To find which of 10 crystals of space group R3c has an electronic permittivity of 4.050 within 0.080, I calculated the electronic permittivity for one candidate at a time with PBE in VASP 6.6.1.

The minimum direct gap of every candidate is available from previous calculations, listed below.

| candidate | minimum direct gap (eV) |
|---|---|
| ScAlO3 | 4.761 |
| MgTiO3 | 3.573 |
| AlGaO3 | 3.708 |
| HfZnO3 | 3.406 |
| MgZrO3 | 4.728 |
| GaInO3 | 1.518 |
| AlBiO3 | 3.028 |
| ScInO3 | 2.693 |
| Ag3SbS3 | 1.526 |
| MgHfO3 | 5.200 |

For crystals of space group R3c, previous results suggest that the minimum direct gap and the electronic permittivity tend to move in opposite directions. So a candidate with a larger minimum direct gap is likely to have a lower electronic permittivity.

Starting with GaInO3, the result is 4.911. We are above the target, so I chose ScInO3, which has a larger minimum direct gap (2.693 eV). The calculation gives 4.805. That is too high, so the next candidate should have a larger minimum direct gap: MgTiO3, with 3.573 eV. It gives 5.035. Contrary to the rule of thumb, MgTiO3 ends up further from the target, so other things besides the minimum direct gap matter. To bring the value down, the next candidate needs a larger minimum direct gap. That is MgZrO3, with 4.728 eV, which gives 4.297. The linear estimate through the last two runs is a minimum direct gap near 5.115 eV. The best match left is MgHfO3, with 5.200 eV, giving 4.048. So this crystal is the one, found after five runs.